NbN (WC type) and its density: a scan of pressure

This entry records a search for the pressure that brings the density of NbN (WC type) to 8.417 g/cm³, with a tolerance of 0.005 g/cm³. Each run uses PBEsol in VASP. Calculations are available only at 0, 1.5, 3 and 4.5 GPa.

A first run at 4.5 GPa yields 8.450 g/cm³. At this stage the result is too high. It is known that pressure raises the density, so the search moved to 3 GPa, which gave 8.415 g/cm³. The result is within the tolerance, and no further runs are needed. An interpolation between the runs puts the point of exactly 8.417 g/cm³ at roughly 3.09 GPa.